The task was to identify which of 14 films with (001) faces has a surface energy of 1.194 J/m² within 0.060 J/m². The surface energy was computed successively for individual candidates with PBEsol in GPAW.

The mean nearest-neighbour distance of each candidate, known from earlier calculations, is listed in the following table.

\begin{tabular}{lrrr}
\hline
candidate & crystal structure & film & mean nearest-neighbour distance (Å) \\
\hline
NiGe(001) & Pnma & 5.7 Å & 2.32 \\
TaNb2C3(001) & I4/mmm & 13.4 Å & 2.16 \\
NiSi(001) & P2\_13 & 4.5 Å & 2.27 \\
AlPt(001) & P2\_13 & 4.9 Å & 2.51 \\
ZrN(001) & rock salt & 18.2 Å & 2.24 \\
Ba5P4(001) & Pnma & 8.4 Å & 2.92 \\
CoCu2(001) & I4/mmm & 22.0 Å & 2.46 \\
YB12(001) & Fm-3m & 11.2 Å & 1.76 \\
MnSe(001) & rock salt & 5.2 Å & 2.60 \\
Si(001) & I4\_1/amd & 12.4 Å & 2.45 \\
MgSn2O5(001) & Cmcm & 5.1 Å & 1.96 \\
CdS(001) & rock salt & 8.1 Å & 2.65 \\
GeTe(001) & rock salt & 10.7 Å & 2.72 \\
BaS2(001) & Cmcm & 12.0 Å & 2.45 \\
\hline
\end{tabular}

The choice of candidates was guided by earlier results for films with (001) faces, in which a larger mean nearest-neighbour distance mostly goes with a lower surface energy.

1. The calculation for MgSn2O5(001), taken first, gives 1.933 J/m².
2. With the value above the target, the search moved to ZrN(001), a crystal with a larger mean nearest-neighbour distance (2.24 Å), which gives 1.606 J/m².
3. A straight line through the two most recent results meets the target at a mean nearest-neighbour distance near 2.59 Å. The nearest remaining candidate, MnSe(001) with 2.60 Å, gives 0.330 J/m².
4. Linear estimation from the two most recent results points to a mean nearest-neighbour distance of about 2.36 Å. Among the remaining crystals, NiGe(001), with 2.32 Å, is closest and gave 1.609 J/m².
5. To lower the result, we selected a crystal with a larger mean nearest-neighbour distance: Si(001), at 2.45 Å. Its calculation yields 1.180 J/m².

With the tolerance met, this crystal is identified as the one sought.